Which of the crystals that contain carbon reaches the wanted density

Which of 12 crystals that contain carbon has a density of 7.15 g/cm³, within 0.30 g/cm³? The candidates were calculated one at a time with PBEsol in VASP to answer this. The candidates are listed below together with their mean atomic mass, known in advance.

| candidate | mean atomic mass (u) |
|---|---|
| TaNb5C6 (P-6m2) | 59.8 |
| Ti4AsC (I-4m2) | 46.4 |
| TaNbC2 (P4/mmm) | 74.5 |
| Ta3NbC4 (Cmmm) | 85.5 |
| HfGe3Pb5C3 (P3m1) | 122.4 |
| Lu2C2O7 (C2/m) | 44.2 |
| Ti2CrCN2 (P-3m1) | 31.3 |
| ZrVWC3 (P3m1) | 60.3 |
| Ta2NbC3 (I4/mmm) | 81.8 |
| Sn2C (I4_1/amd) | 83.1 |
| ZrHfC2 (Fd-3m) | 73.4 |
| Ta2CS (P6_3/mmc) | 101.5 |

Among crystals that contain carbon, a higher mean atomic mass has mostly gone along with a higher density in earlier results, which served as a guide in this search. The first candidate is TaNbC2, whose density comes out as 11.26 g/cm³. Since the result lies above the target, the next candidate has a lower mean atomic mass. It is Ti2CrCN2, at 31.3 u, and it gives 5.65 g/cm³. A linear estimate based on the last two results suggests a mean atomic mass of about 42.9 u. The nearest remaining candidate is Lu2C2O7, at 44.2 u, with a result of 7.20 g/cm³. This is the crystal that was sought, and the search ends here.